The question for this part of the work was at what biaxial strain in the (100) plane the density of Si7C (Amm2) comes to 2.401 g/cm³, within 0.007 g/cm³. We answered it with r2SCAN calculations in VASP. Our runs are restricted to -1.2, 0, +1.2 and +2.4 %, which means any answer must come from among these points.

We began at 0 % and obtained 2.486 g/cm³. The value obtained so far was too high, and since stretching a crystal usually lowers its density, the search moved to +2.4 %, which gave 2.397 g/cm³. Since this is within the tolerance, the search was complete. By interpolation between the runs, exactly 2.401 g/cm³ corresponds to a setting of about +2.29 %.